### Crystals that contain aluminium: selection by minimum direct gap

Which of 13 crystals that contain aluminium has a minimum direct gap of 1.76 eV, within 0.09 eV? Candidates are run in turn with PBE in VASP. Prior to these calculations, all structures had been relaxed with PBEsol.

Values of mean atomic mass, available for all candidates, are given in the following table.

```
candidate,structure,mean atomic mass (u)
AlGa3Sb4,Cm,90.40
NbAlO4,P2_1,30.65
Sc2AlN3,P-3m1,26.49
AlGa4As3P2,R3m,59.26
Sc3AlGaN5,Cm,30.16
AlIn2Cu3O6,C2/m,45.27
ZrAl2PbO6,I-42m,44.84
Al3Ga2InAs6,Pm,65.40
Ba2AlSbO6,P4/mmm,51.94
Sc2AlInN4,R-3m,35.97
ScAlN2,R3m,24.99
AlGa3P4,R3m,45.01
Al3InN4,C2/m,31.47
```

Guiding rule, from earlier results for crystals that contain aluminium: the mean atomic mass and the minimum direct gap mostly move in opposite directions, so a higher mean atomic mass points to a smaller minimum direct gap. ZrAl2PbO6 is calculated first and gives 2.91 eV. Since the result is above target, AlGa4As3P2 is chosen for its higher mean atomic mass of 59.26 u. It gives 0.93 eV. Linear estimate from the last two points: mean atomic mass about 53.22 u. The closest remaining candidate is Ba2AlSbO6, at 51.94 u, which yields 0.87 eV. Ba2AlSbO6 deviates from the expected trend: its value moved away from the target. Mean atomic mass alone does not determine the outcome. Continuing. Since the result is below target, AlGa3P4 is chosen for its lower mean atomic mass of 45.01 u. It gives 1.79 eV. The search ends here with this crystal. Total: four runs.